## Band gap across crystals of space group Pmn2_1 that contain oxygen: locating a match

Here 12 crystals of space group Pmn2_1 that contain oxygen are searched for a band gap of 6.14 eV, within 0.20 eV. TPSS runs in VASP take them one after another. Before these calculations, all structures had been relaxed with PBEsol.

Candidates with their known mean atomic mass:

| candidate | mean atomic mass (u) |
|---|---|
| HfTiO4 | 48.39 |
| TaBiO4 | 75.65 |
| Li3SbO4 | 25.82 |
| LaYSc2O6 | 41.37 |
| ZrWO5 | 50.72 |
| Li3VO4 | 16.97 |
| Li3PO4 | 14.47 |
| FeHO2 | 22.21 |
| NbBiO4 | 60.98 |
| AlHO2 | 15.00 |
| GaHO2 | 25.68 |
| ZrMoO5 | 38.17 |

For crystals of space group Pmn2_1 that contain oxygen, a higher mean atomic mass has mostly come with a smaller band gap in earlier results, and the choice uses this.

1. ZrWO5 comes first, with a band gap of 1.04 eV.
2. The last result is below the target, so the search moves to a lower mean atomic mass. Li3PO4, with 14.47 u, gives 6.32 eV.

That matches 6.14 eV within the tolerance, so this is the crystal.